Goal: find the pressure at which TaVO5 (I4mm) has a lattice parameter a of 5.0663 Å, give or take 0.0010 Å. Method: PBEsol in Quantum ESPRESSO. The runs are limited to the following settings: 0, 2, 4 and 6 GPa.

Starting point 0 GPa, result 5.0909 Å. The value so far is too high. Since pressure usually shortens the lattice parameters, the next run goes to 4 GPa, which gives 5.0723 Å. A straight line through the last two runs reaches the target at about 5.3 GPa. The nearest available setting is 6 GPa, which gives 5.0657 Å. Close enough to the target of 5.0663 Å. Done after three runs.